Target minimum direct gap in crystals of space group P-3m1 that contain sulfur: candidate search

Search among 10 crystals of space group P-3m1 that contain sulfur for a minimum direct gap of 0.77 eV, within 0.10 eV. Method: HSE06@PBE in GPAW, one candidate per run. The crystal structures were relaxed beforehand with r2SCAN.

The table lists the mean atomic mass of each candidate, known beforehand.

```
candidate  mean atomic mass (u)
La2SO2                     68.4
K3NaS2O8                   23.7
BaNa2S2                    49.5
La2Se2S                    93.6
La2Te2S                   113.0
Mg2SnS3                    43.9
Pb3Se2S                   135.3
CsAu3S2                   131.3
Mg3Se2S                    43.8
CsLi3S2                    36.3
```

Earlier results for crystals of space group P-3m1 that contain sulfur show that those with a higher mean atomic mass mostly have a smaller minimum direct gap. This guides the choice of candidates. First candidate: K3NaS2O8. Its minimum direct gap is 7.57 eV. Above target. CsAu3S2, whose mean atomic mass is higher at 131.3 u, gives 2.90 eV. A candidate with a higher mean atomic mass should bring the value down. The next one is Pb3Se2S, whose mean atomic mass is 135.3 u, and it gives 0.72 eV. This is the crystal that was sought. The search ends.